## Searching crystals of the Cu3Au type that contain aluminium for a target elastic constant C12

Among 11 crystals of the Cu3Au type that contain aluminium, I search for an elastic constant C12 of 29.4 GPa within 5.0 GPa, using r2SCAN in VASP for one candidate after another. Earlier calculations provide the mean nearest-neighbour distance for each candidate, as follows.

```
candidate,mean nearest-neighbour distance (Å)
ZrAl3,2.887
AlPt3,2.751
ScAl3,2.889
AlCu3,2.578
AlPd3,2.740
AlFe3,2.574
HfAl3,2.870
TiAl3,2.796
AlNi3,2.493
YAl3,2.999
La3Al,3.527
```

In earlier results for crystals of the Cu3Au type that contain aluminium, the elastic constant C12 mostly falls as the mean nearest-neighbour distance rises, so a larger mean nearest-neighbour distance points to a lower elastic constant C12. I picked candidates on that basis.

1. The first candidate is AlCu3, with an elastic constant C12 of 137.1 GPa.
2. Too high, so next comes YAl3 with a larger mean nearest-neighbour distance of 2.999 Å, giving 36.6 GPa.
3. The result is too high. I move to a larger mean nearest-neighbour distance and try La3Al (3.527 Å), which gives 28.5 GPa.

So this crystal is the one I was looking for, found after three runs.